## Finding the biaxial strain in the (0001) plane that gives GeTe (R3m) a target in-plane stress

This search looks for the biaxial strain in the (0001) plane that brings the in-plane stress of GeTe (R3m) to 1.55 GPa, to within 0.20 GPa, using PBEsol calculations in GPAW 26.7.0. Runs are available only at the following settings: -2, -1, +1 and +2 %.

The search starts at +2 %, where the result is 1.93 GPa.

The current value is too high. Since more stretching needs more tensile stress, the next run uses +1 %, which gives 1.00 GPa. Between +1 % and +2 % the result passes the target of 1.55 GPa, but both values stay outside the tolerance and no further setting is available. The best result is 1.93 GPa, at +2 %. A straight line through the two results reaches the target at about +1.6 %.